For Ti3Al (P6_3/mmc), we want the shear strain between [0001] and [1-100] at which its mean nearest-neighbour distance equals 2.834 Å within 0.001 Å. Runs with MEAM in LAMMPS settle this. The settings available for the runs were 0, +1.2, +2.4 and +3.6 %, and no others.

The first run, at +1.2 %, gives 2.830 Å. Since the value is too low and one run leaves the direction open, we add a run at +3.6 %, giving 2.809 Å. Wrong direction, so we switch to 0 % on the other side and get 2.834 Å. With this result inside the tolerance, we can stop the search.